Finding a crystal with a chosen entropy at 298 K among crystals that contain nickel

Which of 17 crystals that contain nickel has an entropy at 298 K of 42.4 J/(K·mol of atoms), within 0.7 J/(K·mol of atoms)? The entropy at 298 K is calculated with PET-OMAD-S in UPET, one candidate at a time. The table below gives the known mean atomic mass of every candidate.

| candidate | mean atomic mass (u) |
|---|---|
| InNiBi (half-Heusler) | 127.50 |
| NiCuSb2 (P-3m1) | 91.44 |
| NiW2B2 (Immm) | 89.60 |
| TiGaNi2 (Heusler) | 58.74 |
| Ti2NiPtGe2 (P-4m2) | 82.46 |
| Ni3Pb (Cu3Au type) | 95.82 |
| ScZrNi4Si4 (Cmmm) | 48.33 |
| TiNiSi (half-Heusler) | 44.88 |
| TiNiSb (half-Heusler) | 76.11 |
| InNi3N (Pm-3m) | 60.98 |
| Sc2AlNi3 (P-3m1) | 48.83 |
| Al3NiIrRu (P4mm) | 72.15 |
| MgNi3B (Pm-3m) | 42.24 |
| ZrTi3Ni4Sn4 (P-43m) | 78.70 |
| MgNiAs (half-Heusler) | 52.64 |
| Mg4Ni3AgSb4 (P-43m) | 72.35 |
| TiNiSi (Pnma) | 44.88 |

Among crystals that contain nickel, a higher mean atomic mass has in earlier results mostly gone with a higher entropy at 298 K. The search makes use of this. The first candidate is ZrTi3Ni4Sn4, whose entropy at 298 K comes out as 29.9 J/(K·mol of atoms). The value lies below the target. The next candidate has a higher mean atomic mass: InNiBi, at 127.50 u, which gives 42.4 J/(K·mol of atoms). This lies within the tolerance of the target, and the crystal is the one looked for. The search ends after two runs.